### In search of the right biaxial strain in the (110) plane: the mean nearest-neighbour distance of KMgSb (P4/nmm)

The aim here is to find the biaxial strain in the (110) plane at which KMgSb (P4/nmm) attains a mean nearest-neighbour distance of 3.06 Å, to within 0.01 Å. The answer comes from calculations with r2SCAN+D4, run in VASP. Calculations are available only at the following settings: -4.5, -3, -1.5 and 0 %.

Starting at 0 % gives a value of 3.15 Å.
It is well established that stretching a crystal usually moves its atoms apart. As the current result was too high, the setting -1.5 % was the sensible next choice, and it returned 3.12 Å.
Drawing a straight line through the last two points places the target near -4.5 %. The run is made at -4.5 %, the nearest possible setting, and returns 3.06 Å.
The value is acceptably close to 3.06 Å, and no further runs are required.